## Sb2AsPO10 (C2): adjusting the strain along [001] under uniaxial stress to obtain a set band gap

The question was at which strain along [001] under uniaxial stress Sb2AsPO10 (C2) would have a band gap of 2.341 eV, to within 0.010 eV. Calculations with PBE in Quantum ESPRESSO were used to answer it. Because runs were possible at -2.25, -1.5, -0.75 and 0 % only, the search was restricted to this set of settings.

A first run was made at 0 %. It gave 2.189 eV. Since the first run had been at the end of the available settings and its value was too low, the remaining candidates all lay on one side. Running -1.5 % next gave 2.320 eV. Since the last step moved toward the target without reaching it, the next run was made further on, at -2.25 %, and gave 2.375 eV. The search stopped with no setting inside the tolerance. Between the neighbouring settings -2.25 % and -1.5 % the result passed 2.341 eV, but neither point was near enough. The closest was -1.5 %, which gave 2.320 eV. Drawing a straight line between the two results gave roughly -1.79 % for the target.